Target: a Fermi velocity of 5.55 ×10⁵ m/s for FeCo (CsCl type), within 0.02 ×10⁵ m/s. The setting to vary is the pressure. All runs use rSCAN in VASP. Settings are fixed in advance. They are 0, 3, 6 and 12 GPa, and runs are possible at these only.

The search starts at 6 GPa. The result is 5.33 ×10⁵ m/s. The value is too low. With only one run, the right direction is unclear. The second run, at 3 GPa, gives 5.42 ×10⁵ m/s. A linear estimate from the last two runs points to about -1.3 GPa. The closest setting that can be used is 0 GPa. The result there is 5.55 ×10⁵ m/s. This lies within the tolerance. The search took three runs.